Using PBEsol in Elk 10.4.9, we calculate the effective hole mass of 9 crystals that contain potassium one by one until we find an effective hole mass of 1.2 mₑ within 0.1 mₑ.

Previous calculations have already given the band gap of all candidates, summarised below.

```
candidate,band gap (eV)
K2HF (P4/mmm),3.912
KNa2As (Heusler),0.531
KCl (rock salt),5.135
KSnP (P6_3mc),0.895
KNa2P (Heusler),0.980
K2LaLuTe4 (C2/m),1.288
K2IBr (P4/mmm),4.011
KYMgN2 (P-4m2),1.093
K4H3F (Pm-3m),3.252
```

In earlier work on crystals that contain potassium, crystals with a larger band gap mostly had a larger effective hole mass. We rely on this trend, within crystals that contain potassium, to pick the next candidate. The first calculation, for K2LaLuTe4, gives 0.4 mₑ. The result is below target, so K4H3F, with a larger band gap of 3.252 eV, is next. It gives 1.1 mₑ. This crystal matches the target of 1.2 mₑ, and the search ends after two runs.